Among 8 single layers, one with a minimum direct gap of 1.49 eV, within 0.05 eV, is to be found. Candidates are calculated one by one with PW91 in VASP. We start from known values. The mean nearest-neighbour distance of each candidate has been calculated before, and the table shows the results.

```
candidate	mean nearest-neighbour distance (Å)
GaIn2Bi3S9	2.5934
Al3GaIn2S9	2.3660
GeSn3O4	2.1636
GeSeS	2.4969
Sn3PbO4	2.2468
GaInTe2	2.6780
GaInS2	2.3954
GaInSe2	2.5295
```

Earlier calculations on single layers show that the minimum direct gap mostly decreases as the mean nearest-neighbour distance increases. This rule, which we apply only to single layers, guides the choice.

A calculation for GaInS2 comes first and yields 1.98 eV. This is too high, so we turn to a crystal with a larger mean nearest-neighbour distance: GaInSe2, with 2.5295 Å. It gives 1.59 eV. The linear estimate from the last two results is a mean nearest-neighbour distance of about 2.5639 Å. We take GaIn2Bi3S9, whose mean nearest-neighbour distance of 2.5934 Å is nearest, and obtain 1.50 eV. The result fits the target of 1.49 eV, so this is the crystal we wanted. In all, the search took three runs.